# Matching a wanted elastic constant C44 within crystals of space group Fm-3m that contain oxygen

Which of 8 crystals of space group Fm-3m that contain oxygen has an elastic constant C44 of 47.7 GPa, within 1.0 GPa? The elastic constant C44 is calculated for one candidate at a time with LDA in GPAW 26.7.0.

Known from earlier work, the volume per atom of each candidate is shown below.

```
candidate  volume per atom (Å³)
Ca2NbAlO6                10.874
Ba2ZrSnO6                13.859
Ba2TaSbO6                14.841
Ba2NbAlO6                12.216
KScTi2O6                 10.966
NbAlPb2O6                11.615
Sr2ZrSnO6                13.230
Ba2TaAsO6                13.738
```

Earlier results for crystals of space group Fm-3m that contain oxygen show that those with a larger volume per atom mostly have a lower elastic constant C44. This guides the choice among the candidates.

1. The first candidate is Ba2TaAsO6, with an elastic constant C44 of 78.7 GPa.
2. The result is above the target. We turn to Ba2TaSbO6, whose volume per atom is larger at 14.841 Å³, and obtain 48.0 GPa.

That settles the search: this crystal is the one wanted.